# The biaxial strain in the (0001) plane at which Si2GeSn2 (R3m) reaches a target density

The question here is which biaxial strain in the (0001) plane sets the density of Si2GeSn2 (R3m) to 4.68 g/cm³, within 0.01 g/cm³, and we answer it with GFN1-xTB calculations in tblite 0.8.0. Calculations are possible at -2, -1, 0, +1 and +2 % and at no intermediate or further settings.

A first calculation at 0 % gives 4.57 g/cm³. So far the result is too low, and stretching a crystal usually lowers its density. The search therefore continues with -2 % and obtains 4.68 g/cm³. This is close enough to the target of 4.68 g/cm³, which ends the search after two runs.